Searching among films with (0001) faces for a crystal with a prescribed work function

The task is to identify, among 10 films with (0001) faces, a crystal whose work function equals 3.8 eV within 0.1 eV. Calculations are performed with PBEsol in Quantum ESPRESSO for one candidate at a time.

The table below gives, for each candidate, the mean nearest-neighbour distance obtained in earlier calculations.

| candidate | crystal structure | film | mean nearest-neighbour distance (Å) |
|---|---|---|---|
| ZrCu2P2(0001) | P-3m1 | 18.3 Å | 2.3281 |
| NbSi2(0001) | P6_422 | 11.0 Å | 2.5716 |
| TaW2Mo4(0001) | – | 13 Å, Ta at the surface | 2.6291 |
| Nb2WMo2(0001) | R-3m | 9.2 Å | 2.6165 |
| La2Al3Au3(0001) | – | 9 Å, Au at the surface | 2.8042 |
| Li(0001) | hcp | 10.0 Å | 2.9834 |
| Ru(0001) | hcp | 12.7 Å | 2.5822 |
| Co3Ru(0001) | P6_3/mmc | 8.0 Å | 2.4378 |
| Rh3Ru2(0001) | – | 11 Å, Ru at the surface | 2.6113 |
| ScCd3(0001) | P6_3/mmc | 12.0 Å | 2.9952 |

The choice of candidate follows a trend seen in earlier results for films with (0001) faces: where the mean nearest-neighbour distance is larger, the work function is mostly smaller. The first candidate is La2Al3Au3(0001), for which the work function comes out as 3.6 eV. Since the result lies below the target, we turn to a crystal with a smaller mean nearest-neighbour distance, namely TaW2Mo4(0001) at 2.6291 Å. It gives 3.7 eV. That agrees with the target of 3.8 eV closely enough, so this is the crystal in question, and the search stops.